We search 9 crystals that contain scandium for a formation energy of −1.0763 eV/atom, within 0.0800 eV/atom, running LDA in CP2K for one candidate at a time.

For each candidate, the mean nearest-neighbour distance from earlier calculations is listed here.

| candidate | mean nearest-neighbour distance (Å) |
|---|---|
| ScAlGaN3 (Cm) | 1.9169 |
| Sc2InN3 (Pmmm) | 2.2320 |
| Y2Sc5AlN8 (C222) | 2.2059 |
| MgScGaO4 (R3m) | 1.9597 |
| ScIn2SbP2 (P-6m2) | 2.6466 |
| ScSbTe2S (R3m) | 2.7857 |
| LaMgScO4 (I4mm) | 1.9640 |
| YScN2 (P-4m2) | 2.1313 |
| YScIn2N4 (Cm) | 2.2650 |

Earlier results for crystals that contain scandium show that those with a larger mean nearest-neighbour distance mostly have a higher formation energy. We use this to guide the choice.

The calculation for ScIn2SbP2, our first candidate, gives a formation energy of −0.0177 eV/atom. The last value is too high. A smaller mean nearest-neighbour distance points to Sc2InN3, at 2.2320 Å, which gives −1.5632 eV/atom. From the last two results, a linear estimate places the target at a mean nearest-neighbour distance of about 2.3626 Å. Among the candidates left, YScIn2N4 with 2.2650 Å is nearest. It gives −1.1219 eV/atom. The search is complete: YScIn2N4 gives −1.1219 eV/atom, found in three runs.